The question addressed is which biaxial strain in the (010) plane brings the mean nearest-neighbour distance of ZnCdSeS (Cm) to 2.4163 Å, within 0.0030 Å. Answers are obtained from Stillinger-Weber calculations carried out in LAMMPS 22 Jul 2025. Within this study, a crystal can be evaluated at -3, -1.5, 0, +1.5 and +3 % only.

The initial setting is 0 %. This gives 2.4319 Å.

The result up to this point is too high. Given that stretching a crystal usually moves its atoms apart, the setting -1.5 % is examined next. It gives 2.4151 Å. This value satisfies the tolerance, and the search therefore ends.